Using PBE in Quantum ESPRESSO, runs at several settings of strain along [001] under uniaxial stress are made until the volume per atom of InCuSe2 (I-42d) lies within 0.01 Å³ of 25.43 Å³. Only the following settings are available: -2, -1, 0, +1 and +2 %.

Starting at 0 %, the result is 25.31 Å³. Next step: +1 %, chosen because the value is too low and stretching a crystal usually gives it more volume. This run gives 25.38 Å³. Next comes +2 %, the available setting nearest to +1.7 %, where a straight line through the last two runs reaches the target. It gives 25.42 Å³. That result is close enough to the target of 25.43 Å³, and the search stops after three runs.